The aim was to find the biaxial strain in the (0001) plane for which the volume per atom of LiNiO2 (R-3m) equals 8.76 Å³ within 0.02 Å³. All runs used PBE in VASP 6.6.1. Calculations are available only at the following settings: -1.5, -0.75, 0, +0.75 and +1.5 %.

An initial calculation at -0.75 % yields 8.50 Å³. It is known that stretching a crystal usually gives it more volume. As the value so far was too low, the search moved to 0 %, where the result was 8.58 Å³. A linear estimate from the last two results places the target near +1.69 %. At the closest available setting, +1.5 %, we obtain 8.76 Å³. The result is within the tolerance, so no further runs were required.